# AlIn3Sb3As (Pm): tuning the volume per atom through the strain along [010] under uniaxial stress

Calculations with PBE in CP2K are used to find a strain along [010] under uniaxial stress for AlIn3Sb3As (Pm). At that setting, the volume per atom should equal 33.553 Å³ within 0.030 Å³. Only the settings 0, +1.2, +2.4 and +3.6 % can be computed. Values between them are not available.

The first run, at 0 %, gives 33.130 Å³. So far the result is too low. It is known that stretching a crystal usually gives it more volume. The search therefore moves to +2.4 %. The value there is 33.462 Å³. A straight line through the last two runs reaches the target at about +3.1 %. The nearest available setting is +3.6 %. It gives 33.613 Å³. Neither +2.4 % nor +3.6 % gives a result within the tolerance, although the target of 33.553 Å³ lies between them. No other setting lies in between. The closest result is 33.613 Å³, from +3.6 %. A straight line between the two points meets the target near +3.1 %.